For TiB2 (P6/mmm), we look for the pressure that gives a volume per atom of 8.160 Å³, accepting a deviation of 0.010 Å³. The runs are done with CP2K 2026.2 at the LDA level. In this protocol, the allowed settings are fixed to 0, 2.5, 5 and 7.5 GPa. Intermediate settings cannot be run.

Run 1 is made at 2.5 GPa. Result: 8.084 Å³.

Known from physics: pressure lowers the volume per atom. With the current value too low, the search moves to 0 GPa and obtains 8.156 Å³.

The target is reached within the tolerance after two runs, and the search is complete.